The aim here is to find the biaxial strain in the (100) plane at which the in-plane stress of ZrTi3O8 (P2/m) comes to −9.534 GPa, within 0.900 GPa. Each step is a PBE calculation run in VASP. Since calculations could be done at -3, -1.5, +1.5 and +3 % only, the question must be answered among these values.

A first calculation at +1.5 % yields 4.523 GPa. Because more stretching needs more tensile stress and the current value is too high, the search moves to −1.5 %. The result there is −4.495 GPa. The linear estimate from the last two runs is about −3.2 %. The nearest setting we can use is −3 %, giving −9.082 GPa. Since this is within the tolerance of the target value, the search is complete after three runs.

All of the calculations mentioned so far appear below, listed in the order in which they were run.

```
strain (%)	in-plane stress (GPa)
1.5	4.523
-1.5	-4.495
-3	-9.082
```